The question is which of 11 crystals that contain titanium has a density of 4.52 g/cm³, within 0.10 g/cm³. I calculate the density for one candidate at a time with CHGNet 0.3.0 in the chgnet package. The table lists the known mean atomic mass of each candidate.

```json
[
  {"candidate": "BaSrHfTiO6 (P4/nmm)", "mean atomic mass (u)": 54.7},
  {"candidate": "Zr2TiPtSi4 (Pm)", "mean atomic mass (u)": 67.2},
  {"candidate": "Sr2ZrTiO6 (P4mm)", "mean atomic mass (u)": 41.0},
  {"candidate": "TiSi2O6 (C222)", "mean atomic mass (u)": 22.2},
  {"candidate": "ZrTi3Si2Ge2 (Pm)", "mean atomic mass (u)": 54.5},
  {"candidate": "HfTiO4 (Pmmm)", "mean atomic mass (u)": 48.4},
  {"candidate": "TiNbV2O8 (Immm)", "mean atomic mass (u)": 30.9},
  {"candidate": "TiV4Mo (F-43m)", "mean atomic mass (u)": 57.9},
  {"candidate": "HfTiSiC (R3m)", "mean atomic mass (u)": 66.6},
  {"candidate": "ZrTiSi4 (Amm2)", "mean atomic mass (u)": 41.9},
  {"candidate": "Sr2TiSnO6 (P4/mmm)", "mean atomic mass (u)": 43.8}
]
```

Among crystals that contain titanium, a higher mean atomic mass has mostly gone with a higher density in earlier results. I let this guide my choice.

My first calculation is for ZrTi3Si2Ge2. It gives 5.57 g/cm³.

The value is above the target. I move to ZrTiSi4, whose mean atomic mass is lower (41.9 u), and obtain 4.46 g/cm³.

With this crystal the target is met, and I end the search after two runs.